Target: a band gap of 1.00 eV for BiSbTe2Se (single layer), with a tolerance of 0.02 eV. The setting to vary is the biaxial strain in its plane, and the calculations use HSEsol in VASP. All structures used here come from a prior relaxation with PBE. The settings available for the runs are 0, +1, +2 and +4 %, and no others.

First setting: 0 %. Result: 1.06 eV.

The value from the first run, made at the extreme setting, is too high. With only one direction left, we take +2 % next. The result is 0.90 eV.

The linear estimate from the last two runs puts the target near +0.8 %. We run at +1 %, the closest setting available, and get 1.01 eV.

That result is close enough to the target of 1.00 eV, and we stop after three runs.